Crystals that contain selenium screened for band gap

Which of 11 crystals that contain selenium has a band gap of 0.84 eV, within 0.05 eV? The band gap is calculated with rSCAN in GPAW 26.7.0, one candidate at a time. Crystal structures were taken from earlier r2SCAN+D3(BJ) relaxations. The mean atomic mass of each candidate is already known and listed below.

```
candidate	structure	mean atomic mass (u)
Bi3SbTe4Se2	Pm	141.70
ZrHfSe4	P2/c	97.60
CdSe	P6_3/mmc	95.69
NbReSe2S2	P-6m2	83.53
In2TeSe	R3m	109.05
CdSe	NiAs type	95.69
Mo2Se3S	P3m1	76.81
Ga4In4Se7S	P3m1	82.69
GaInSeS	R3m	73.89
Al2TeSe	R3m	65.13
NbW2MoSe8	Pmm2	99.03
```

Earlier results show a trend for crystals that contain selenium. Those whose mean atomic mass is higher mostly have a smaller band gap, and this guides the selection. Candidate 1, In2TeSe, yields 0.53 eV. Too low. Next is CdSe (P6_3/mmc), whose mean atomic mass is lower at 95.69 u. Result: 0.66 eV. From a straight line through the last two points, the target lies at a mean atomic mass of about 77.19 u, so Mo2Se3S, the nearest remaining candidate at 76.81 u, is next and gives 0.81 eV. With this result the crystal in question is found, after three runs.